Our target is a volume per atom of 11.49 Å³ for CoSnO3 (R-3), within 0.01 Å³. We vary the strain along [0001] under uniaxial stress and calculate each setting with rigid-ion Morse in LAMMPS. We restrict the search to -3, -2, -1 and 0 %, since the setup allows runs at these settings only.

We begin with a run at -1 %, which gives 11.42 Å³.

The last run leaves the value too low. It is known that stretching a crystal usually gives it more volume. Accordingly, the next run takes 0 %, giving 11.49 Å³.

The result matches 11.49 Å³ within the tolerance, and the search stops after two runs.